Matching a target band gap within a set of crystals of space group Cm

The task is to identify which of 13 crystals of space group Cm has a band gap of 1.84 eV, within 0.06 eV. The band gap is calculated with HSE06@PBE in GPAW 26.7.0, one candidate at a time. The geometries were taken from an earlier relaxation with PBE+D3(BJ).

As a basis for the selection, the table lists the previously known mean atomic mass of each candidate.

```json
[
  {"candidate": "W4SeS7", "mean atomic mass (u)": 86.56},
  {"candidate": "As4Se3S3", "mean atomic mass (u)": 63.28},
  {"candidate": "BiSb3TeSe2S3", "mean atomic mass (u)": 95.60},
  {"candidate": "Al6TeSe2S3", "mean atomic mass (u)": 45.30},
  {"candidate": "Mg2BrCl3", "mean atomic mass (u)": 39.14},
  {"candidate": "BiSb3Te5Se", "mean atomic mass (u)": 129.12},
  {"candidate": "MgSn3O4", "mean atomic mass (u)": 55.55},
  {"candidate": "GaB5P2N4", "mean atomic mass (u)": 20.15},
  {"candidate": "W2MoS6", "mean atomic mass (u)": 72.89},
  {"candidate": "Bi4Te3S3", "mean atomic mass (u)": 131.49},
  {"candidate": "GaIn5Se6", "mean atomic mass (u)": 93.14},
  {"candidate": "WMoS4", "mean atomic mass (u)": 68.01},
  {"candidate": "WMo3Se3S5", "mean atomic mass (u)": 72.41}
]
```

The choice of candidates is guided by earlier results for crystals of space group Cm, in which a higher mean atomic mass mostly accompanies a smaller band gap.

1. The first calculation, for W2MoS6, gives 1.36 eV.
2. Since the result is too low, the search moves to a lower mean atomic mass. The candidate As4Se3S3, whose mean atomic mass is 63.28 u, gives 1.19 eV.
3. With As4Se3S3, the result moves in the opposite direction to that suggested by the rule of thumb. The mean atomic mass is clearly not all that counts, and the search continues with the remaining candidates. Since the result is too low, the search moves to a lower mean atomic mass. The candidate Al6TeSe2S3, whose mean atomic mass is 45.30 u, gives 1.93 eV.
4. A straight line through the last two results puts the target at a mean atomic mass of about 47.49 u. Of the remaining candidates, MgSn3O4 comes closest, at 55.55 u, and gives 1.87 eV.

MgSn3O4 meets the target with 1.87 eV, after four runs.